The aim here is to find the biaxial strain in the (100) plane for which CrInO3 (Pna2_1) has a mean nearest-neighbour distance of 2.0509 Å, to within 0.0008 Å. Calculations were carried out with MACE at the MACE-MPA-0 level. Runs are available at 0, +0.8, +1.6 and +2.4 % and at no other settings.

A calculation at +2.4 % gives a value of 2.0618 Å. Because stretching a crystal usually moves its atoms apart, a result that is too high points towards +0.8 %. The calculation at that setting gives 2.0509 Å. With the target of 2.0509 Å now matched within the tolerance, the search ends after two runs.